At which biaxial strain in the (001) plane does the density of K3SbS4 (Cmc2_1) reach 2.436 g/cm³, within 0.006 g/cm³? We answer this with MACE-MPA-0 calculations in MACE. Keep in mind that runs can be done at -1, 0, +1 and +2 % and nowhere in between.

We start at +1 % and get 2.400 g/cm³. So far the result is too low. We know that stretching a crystal usually lowers its density, so we move to -1 % and get 2.477 g/cm³.

A linear estimate from the last two runs points to about +0.1 %, so we run at 0 %, the closest setting, and get 2.438 g/cm³. That is close enough to 2.436 g/cm³, so we stop.

The table below lists all runs described above, in the order in which they were made.

| strain (%) | density (g/cm³) |
|---|---|
| 1 | 2.400 |
| -1 | 2.477 |
| 0 | 2.438 |